The goal is a band gap of 1.3 eV, within 0.1 eV, among 11 crystals of space group C2/m. We calculate candidates one by one with SCAN in VASP 6.6.1. A relaxation with r2SCAN provides the crystal structures for these calculations.

For each candidate we already know the mean atomic mass, as listed below.

| candidate | mean atomic mass (u) |
|---|---|
| Sc2AlIn2N5 | 41.66 |
| Si3Ge | 39.22 |
| TaNbC2 | 74.47 |
| Ta3Mo4 | 132.38 |
| W6C5 | 105.74 |
| Sc5In2N7 | 39.46 |
| TiTaNbN3 | 60.62 |
| Si3Pb | 72.86 |
| Zr2HfSiO8 | 43.08 |
| Si3Sn | 50.74 |
| In4SiO8 | 47.34 |

Earlier results for crystals of space group C2/m suggest a rule of thumb. If the mean atomic mass is higher, the band gap is mostly smaller, and this steers the search. For Si3Sn, the first candidate, we get 0.5 eV. Since the value is too low, we try Sc5In2N7, which has a lower mean atomic mass (39.46 u). It gives 1.3 eV. So this crystal is the one we look for, found after two runs.